Which of the crystals that contain tin has the wanted mean nearest-neighbour distance

Calculations with AM05 in VASP, one candidate at a time, should find which of 15 crystals that contain tin has a mean nearest-neighbour distance of 2.662 Å within 0.030 Å.

The known mean atomic mass of all candidates appears in the following table.

| candidate | structure | mean atomic mass (u) |
|---|---|---|
| FeRu2Sn | Heusler | 94 |
| GeSn | P2 | 96 |
| SrTi2SnO6 | P4/mmm | 40 |
| SnPb2SeS2 | Cm | 113 |
| HfSn3Se2S6 | Cm | 74 |
| HfSnO4 | Pmma | 60 |
| InCuSn | I4mm | 99 |
| Sr2ZrSnO6 | P4/mmm | 48 |
| Ru4GeSn3 | R3 | 104 |
| HfAl2SnO6 | P4/mmm | 45 |
| Sn3N4 | P31c | 59 |
| SiGe4Sn3 | P-43m | 84 |
| GeSn | wurtzite | 96 |
| LiMgSn | half-Heusler | 50 |
| SnS | Pnma | 75 |

Among crystals that contain tin, a higher mean atomic mass mostly goes with a larger mean nearest-neighbour distance, as earlier results show. The search uses this to choose its candidates. The first candidate, HfSn3Se2S6, gives 2.568 Å. This is too low, so the next candidate has a higher mean atomic mass: SiGe4Sn3, with 84 u. It gives 2.529 Å. With SiGe4Sn3, the result departs from the target despite the rule of thumb, so the mean atomic mass alone does not settle it. Since the value is too low, we choose FeRu2Sn, with a higher mean atomic mass of 94 u. The calculation gives 2.656 Å. That matches the target of 2.662 Å, and the search stops after three runs.